**Target substitution energy within gold-doped crystals**

Target: a substitution energy of 1.3 eV, within 0.2 eV, among 8 gold-doped crystals. Calculations run one candidate at a time, with r2SCAN in VASP 6.6.1. From earlier calculations, change in volume per atom for each candidate is as follows.

```
candidate,crystal structure,defect,change in volume (%)
Mg3CuO4,Pm-3m,"Au-doped, cell of 32 atoms",3.684
Ti2Pd,I4/mmm,"Au-doped, cell of 27 atoms",0.689
Pd2Si,antifluorite,"Au-doped, cell of 24 atoms",1.010
CdHgS2,P-4m2,"Au-doped, cell of 32 atoms",-0.897
ZrAg,P4/nmm,"Au-doped, cell of 32 atoms",-0.059
MgZnGeO4,Imma,"Au-doped, cell of 28 atoms",3.433
TiPd2,I4/mmm,"Au-doped, cell of 27 atoms",0.586
CdP2,Pna2_1,"Au-doped, cell of 24 atoms",-1.720
```

For gold-doped crystals, earlier calculations found a higher substitution energy mostly where the change in volume per atom is larger. The next candidate is picked on that basis. Au-doped MgZnGeO4 is calculated first and gives 5.3 eV. Since the value is too high, Au-doped Pd2Si is tried next for its smaller change in volume per atom of 1.010 %. It gives 1.2 eV. Close enough to 1.3 eV, so this crystal is the one looked for.